In this protocol the ionisation energy of 10 films with (11-20) faces is calculated one crystal after the other with PBE+D3(BJ) in VASP until one of them reaches 5.725 eV within 0.050 eV. The structures used here were not relaxed in the present calculations but had previously been relaxed with LDA. For each candidate, the band gap is already known from previous calculations, as the table shows.

| candidate | crystal structure | film | band gap (eV) |
|---|---|---|---|
| Al4C3(11-20) | R-3m | 8.3 Å | 0.96 |
| MgSiO3(11-20) | R-3 | 9.4 Å | 3.81 |
| GaBSbAs(11-20) | R3m | 3.8 Å | 1.08 |
| GaAuTe2(11-20) | P3m1 | 8.8 Å | 0.83 |
| In2SbAs(11-20) | R3m | 8.8 Å | 0.82 |
| InBP2(11-20) | R3m | 7.2 Å | 0.57 |
| TlBiTeSe(11-20) | R3m | 8.7 Å | 0.80 |
| SiGe2C(11-20) | R3m | 3.5 Å | 0.71 |
| SiGeSn2(11-20) | R3m | 8.4 Å, H-capped | 0.80 |
| Mg2ZnCdO4(11-20) | P3m1 | 8.2 Å | 1.68 |

Since earlier results for films with (11-20) faces show a higher ionisation energy mostly accompanying a larger band gap, this relation serves as a guide in the search.

The calculation for GaAuTe2(11-20), the first candidate, yields 4.997 eV.

This is too low, so the next candidate should have a larger band gap. We choose GaBSbAs(11-20), whose band gap is 1.08 eV, and obtain 5.109 eV.

Because the last result is too low, we move to Mg2ZnCdO4(11-20), whose band gap of 1.68 eV is larger. The calculation yields 5.520 eV.

The result is below the target, so we continue with MgSiO3(11-20), a candidate with a larger band gap (3.81 eV), and obtain 6.670 eV.

The search ends here without a match. Judging from the results so far and the rule that guided the selection, the sought crystal should have a band gap between 1.68 eV and 3.81 eV, yet none of the untried candidates falls within that interval. The closest result was that of Mg2ZnCdO4(11-20), with 5.520 eV.